Among 8 crystals that contain hafnium, is there one whose effective hole mass comes to 2.32 mₑ, within 0.06 mₑ? The effective hole mass of each candidate is worked out in turn, using RPBE in VASP. For each candidate, the band gap has already been calculated. Those values are as follows.

```
candidate           band gap (eV)
HfSiC2 (P3m1)               0.772
ZrHfTiGeO8 (I-4)            3.142
ZrHfGe2O8 (I-4m2)           3.804
ZrHfPb2O6 (P4mm)            2.334
SrHfO3 (P4/mbm)             3.728
ZrHfSiGeO8 (I-4m2)          4.402
Zr2HfTiO8 (Immm)            2.483
HfTiGe2O8 (Immm)            1.408
```

The choice is guided by what earlier results show for crystals that contain hafnium: those with a larger band gap mostly also have a larger effective hole mass. The search opens with ZrHfSiGeO8, and the result is 3.01 mₑ. Too high, so we turn to a smaller band gap, choosing ZrHfTiGeO8 (3.142 eV), which gives 2.30 mₑ. This crystal is the one the search set out to find.